For Si2GeO6 (C2), we search for the biaxial strain in the (001) plane that gives a strain normal to the plane of 0.377 % within 0.070 %. The runs use PBEsol in VASP 6.6.1. Calculations are available only at -2, -1, +1 and +2 %.

At +1 %, the result is -0.336 %. So far the value is too low. The next setting is -2 %, chosen because a crystal that is stretched in a plane usually gets thinner across it. It gives 0.712 %.

The last two runs suggest, by a straight line, about -1.0 %. The closest setting we can use is -1 %. It yields 0.348 %. The target is reached within the tolerance. In total, three runs were made.